For BeS (zinc blende), we look for the thickness of a film with (110) faces at which the minimum direct gap equals 3.338 eV within a tolerance of 0.008 eV. The answer is found by running PBE calculations in the unnamed plane-wave code at several settings. Because runs are possible only at 5.2, 8.6, 12.1 and 15.5 Å, any setting outside this list lies beyond what the data set can address.

Starting at 15.5 Å, the value obtained is 3.359 eV.

The search began at one end of the settings, where the result turned out too high. Only one direction was left open after that, and the following run, at 12.1 Å, gave 3.338 eV. This meets the target of 3.338 eV within the tolerance, and the search stopped after two runs in total.